Among 12 crystals that contain oxygen, the one with a minimum direct gap of 2.870 eV, within 0.100 eV, is sought. The minimum direct gap is calculated with PBE in the unnamed code for one candidate at a time.

Below, each candidate is listed with its formation energy from earlier calculations.

```
candidate          formation energy (eV/atom)
ZrSiO4 (P-42_1m)                       −2.823
CdSi2SnO7 (C2)                         −2.144
LaScAl2O6 (P-3m1)                      −3.068
Sr4NbAlO8 (C2/m)                       −2.910
Mg2ZnHgO4 (Amm2)                       −1.655
Na2LiRh3O6 (C2/m)                      −1.140
MgWO4 (I4_1/amd)                       −2.341
Ti3GeO8 (P2/m)                         −2.658
ZrHfSi2O8 (C222)                       −2.838
GaInO3 (R-3)                           −1.640
LuScO3 (I4/mcm)                        −3.224
ZrWO5 (I4mm)                           −2.566
```

The choice of candidates is guided by earlier results for crystals that contain oxygen, in which a higher formation energy mostly goes with a smaller minimum direct gap.

1. The first candidate is ZrWO5, for which a minimum direct gap of 1.440 eV is obtained.
2. The last result falls short of the target. A candidate with a lower formation energy is therefore calculated: LuScO3 (−3.224 eV/atom), which yields 2.791 eV.

This crystal is therefore accepted as the one looked for, and the search is concluded.